We are given 12 crystals that contain nitrogen and wish to find one whose minimum direct gap lies within 0.1 eV of 4.5 eV. The minimum direct gap is computed for a single candidate at a time, with WC in GPAW. It should be borne in mind that the atomic positions and cell shapes come from a prior relaxation with PBE.

The table lists the candidates together with their mean atomic masses, which are already known.

```
candidate    structure  mean atomic mass (u)
ScAlN2            R-3m                    25
ScInN2            R-3m                    47
HfSiGe3SnN8         Pm                    47
ScGaIn2N4         P3m1                    50
Ga2InB3N6         P3m1                    31
ScAlN2            P3m1                    25
Si2GeN4         P2_1/m                    26
Si3N4             P31c                    20
Al3InN4             Pm                    31
Ge2N2O          Cmc2_1                    38
Sc3AlGa2N6        P3m1                    32
GaN           wurtzite                    42
```

Previous results for crystals that contain nitrogen suggest that a higher mean atomic mass generally accompanies a smaller minimum direct gap. The choice of candidate is guided by this.

For the first candidate, Sc3AlGa2N6, we obtain a minimum direct gap of 2.6 eV.

Too low, so a lower mean atomic mass is wanted. We take Si3N4 (20 u), which yields 4.6 eV.

So this is the crystal we were seeking, and no further candidates need be examined.